Among 11 crystals of space group P3m1, I look for one whose band gap is 1.73 eV within 0.06 eV. Each candidate gets its own PBEsol+D3 calculation in SIESTA. I took the structures from an earlier relaxation with PBE. The table below lists the mean atomic mass of each candidate, which is already known.

```
candidate	mean atomic mass (u)
Mg6SeS5	32.09
Zn3CdO4	46.57
Cd6SeS5	76.14
MgZnO2	30.42
Zn6SeS5	52.63
AlIn2As2P	72.91
Mg3CdO4	31.17
MgZn3Se2S2	55.31
Mg2ZnCdO4	36.30
AlIn2P3	58.26
Hg6SeS5	120.23
```

For crystals of space group P3m1, earlier results link a higher mean atomic mass to a lower value of band gap in most cases. I pick candidates with this in mind. My first run is for MgZn3Se2S2, and the result is 1.55 eV. Since this falls short, the next candidate should have a lower mean atomic mass. I choose Zn3CdO4, at 46.57 u, and get 0.18 eV. The rule of thumb fails for Zn3CdO4: its result is further from the target. So the mean atomic mass does not settle it, and I keep searching. Since the last result was too low, a candidate with a lower mean atomic mass was taken. For MgZnO2 (30.42 u), 1.75 eV was obtained. That matches the target of 1.73 eV within the tolerance, and I stop after three runs.